Among 12 crystals of two elements, a crystal with a minimum optical phonon frequency of 66 cm⁻¹, within 5 cm⁻¹, was sought. Candidates were calculated one after another using LDA in CP2K.

For each candidate, volume per atom was available from earlier calculations and is shown here.

| candidate | volume per atom (Å³) |
|---|---|
| InTe (R3m) | 34.24 |
| Ge5C3 (P-43m) | 13.71 |
| Ti2Ag (I4/mmm) | 16.12 |
| ZrH (P4_2/mmc) | 12.38 |
| Si2Sn (I-4m2) | 23.60 |
| MnCo (WC type) | 9.78 |
| InS (P6_3/mmc) | 25.18 |
| GeSn (I-4m2) | 22.05 |
| SiSn (wurtzite) | 25.86 |
| InN (wurtzite) | 15.27 |
| Si3Ge (C2/m) | 20.06 |
| CaB6 (Pm-3m) | 9.79 |

The choice was guided by earlier results for crystals of two elements: in most of them, a larger volume per atom came with a lower minimum optical phonon frequency.

The first calculation, for InN, gave 85 cm⁻¹. To bring the value down toward the target, Ti2Ag was taken next for its larger volume per atom of 16.12 Å³. The result was 133 cm⁻¹. Contrary to the rule of thumb, Ti2Ag moved the result away from the target. This showed that volume per atom alone did not decide the outcome, and the search went on. Since the last result exceeded the target, InS was tried next, as its volume per atom of 25.18 Å³ was larger. It gave 21 cm⁻¹. The last two results, joined by a straight line, suggested a volume per atom of about 21.54 Å³. The next run was therefore for GeSn, at 22.05 Å³, and gave 62 cm⁻¹. This crystal was accepted as the one sought, which ended the search.